## Using the strain along [110] under uniaxial stress to bring the band gap of Ba2SnO4 (I4/mmm) to a wanted value

Using the unnamed code and HSE06, we search for the strain along [110] under uniaxial stress at which Ba2SnO4 (I4/mmm) reaches a band gap of 4.41 eV within 0.01 eV. The crystal structures used here had previously been relaxed with r2SCAN. Calculations are available only at the following settings: -1, 0, +1 and +2 %.

Starting at +1 %, the calculation yields 4.33 eV. One run cannot show whether to increase or decrease the setting, and the value is too low. At -1 % we obtain 4.41 eV. Since this result is within the tolerance of the target, no further run is needed.